The question here is at which biaxial strain in its plane the minimum direct gap of InSe (single layer) reaches 1.81 eV, within 0.03 eV. I answered it with MS2 calculations in VASP. All structures had first been relaxed using PBEsol. I could run the calculations only at the following settings: -1.5, -0.75, 0, +0.75 and +1.5 %.

At −1.5 %, the first calculation yielded 2.39 eV. At the extreme setting used first, the result came out too high. This left settings on one side only, and the following run, at 0 %, gave 2.11 eV. A linear estimate from the last two results puts the target near +1.61 %. I used the closest available setting, +1.5 %, which gave 1.83 eV. Since this value lies within the tolerance, no further runs were needed, and the search took three runs in total.